We look for the pressure at which the lattice parameter b of AlGa3Sb2N2 (Cm) equals 3.074 Å, allowing a tolerance of 0.002 Å. The answer comes from calculations with PBEsol in SIESTA 5.4.2. The data set covers the settings 0, 1.5, 3 and 4.5 GPa and no others.

The search starts at 4.5 GPa, and the value there is 3.063 Å.

The value so far is too low. Since pressure usually shortens the lattice parameters, the next setting to try is 3 GPa, which gives 3.075 Å. The value is within the tolerance, which completes the search after two runs.